We wanted to find the share of Si replaced by Ge at which PdPtSi2 (P2_1/m) had a lattice parameter a of 5.596 Å, give or take 0.003 Å. For that we ran r2SCAN in VASP. Only the settings 0, 6.25, 12.5 and 25 % are admissible for the calculations.

At 25 %, the starting point, the calculation gave 5.638 Å.

That first run, at the outermost setting, gave a value that was too high. Nothing lay past it, so we went the other way to 6.25 %, and the result was 5.597 Å.

So we had hit the target within the tolerance and stopped.